Which of the 13 crystals that contain tin reaches a mean nearest-neighbour distance of 2.6671 Å, within 0.0400 Å? To answer this, PBEsol calculations in CP2K are run for one candidate at a time. Already known for all candidates, the mean atomic mass is listed below.

```
candidate	mean atomic mass (u)
SnO2 (Fd-3m)	50
Si2GeSnO8 (Pmmm)	31
Sn2SN (P4/mmm)	71
SnS (Pnma)	75
Sn3N4 (I-43d)	59
Sn2SO5 (C2/m)	44
AgSn2 (fluorite)	115
Ni3Sn (P6_3/mmc)	74
Zr2WSnS8 (C2/m)	62
Au2SnPbTe4 (I-4)	154
Sn2TeS (P4/mmm)	99
AuSn2BiO6 (Pmm2)	74
Sr2TiSnO6 (P4/mmm)	44
```

Guiding the choice is a trend seen in earlier results for crystals that contain tin, where a higher mean atomic mass mostly goes with a larger mean nearest-neighbour distance. First in line is SnO2, whose mean nearest-neighbour distance is 1.9313 Å. Since the result is below the target, the next candidate has a higher mean atomic mass. The choice is Sn2TeS (99 u), which gives 3.0619 Å. Linear estimation from the last two results suggests a mean atomic mass of about 82 u. With 75 u, SnS is the nearest candidate left. It yields 2.6645 Å. With this result, the crystal sought has been found.